A crystal with a set bulk modulus, sought among crystals that contain nitrogen

Which of 10 crystals that contain nitrogen has a bulk modulus of 146 GPa, within 7 GPa? Candidates are calculated one after another with PBEsol, run in the unnamed code.

Earlier calculations give the following values of formation energy for the candidates.

| candidate | structure | formation energy (eV/atom) |
|---|---|---|
| ZnH4SN2 | P2_1 | −0.3594 |
| Ti2CrN3 | Immm | −1.4638 |
| Ti3NbCN3 | P4mm | −1.5241 |
| Al2Ga3InAsN5 | P3 | −0.5923 |
| YSc3Al4In4N12 | P3m1 | −0.9328 |
| Ba2SiGeN4 | I-4 | −0.8833 |
| ScInN2 | P4/nmm | −0.9169 |
| Nb6CN2 | P-31m | −0.9106 |
| Si5GeN8 | I-4 | −0.9605 |
| Si3CN4 | Pm | −0.4672 |

Previous results for crystals that contain nitrogen indicate that a higher formation energy mostly comes with a lower bulk modulus. Candidates were chosen with this in mind.

1. Nb6CN2 is calculated first. Its bulk modulus comes out as 270 GPa.
2. The result is too high, so a crystal with a higher formation energy is taken next: ZnH4SN2, with −0.3594 eV/atom. It gives 29 GPa.
3. A straight line through the last two points meets the target at a formation energy of about −0.6270 eV/atom. Al2Ga3InAsN5 is taken as nearest, at −0.5923 eV/atom, and gives 153 GPa.

This crystal meets the target. The search was completed in three runs.